## Finding the share of Cl replaced by F at which NaCl (rock salt) reaches a target mean nearest-neighbour distance

This section asks which share of Cl replaced by F gives NaCl (rock salt) a mean nearest-neighbour distance of 2.8384 Å, within 0.0200 Å, and answers it with PBE calculations in VASP 6.6.1. Calculations can be done at 0, 25, 50, 75 and 100 % and at no other setting.

At 25 %, the first run gives 2.7603 Å. The value is too low. Since a single run does not show the direction, a second one follows at 50 % and gives 2.6416 Å. By a linear estimate from the last two runs, the target lies at about 9 %. The next run is at 0 %, the nearest available setting, and gives 2.8466 Å. This is within the tolerance, and the search ends.

The table below lists every run described above, in the order in which it was made.

| share replaced (%) | mean nearest-neighbour distance (Å) |
|---|---|
| 25 | 2.7603 |
| 50 | 2.6416 |
| 0 | 2.8466 |